GeSn2Te2Se (P-3m1): density against biaxial strain in the (10-10) plane

We look for the biaxial strain in the (10-10) plane that brings the density of GeSn2Te2Se (P-3m1) to 6.179 g/cm³. A deviation of 0.006 g/cm³ is allowed. The method is PBE, in VASP 6.6.1. We can run the calculation at -1.5, -1, -0.5 and 0 % only.

The calculation at -0.5 % comes first. It gives 6.141 g/cm³.

So far the value is too low. Since stretching a crystal usually lowers its density, we move to -1 %. The result is 6.179 g/cm³.

This is within the tolerance. The search ends.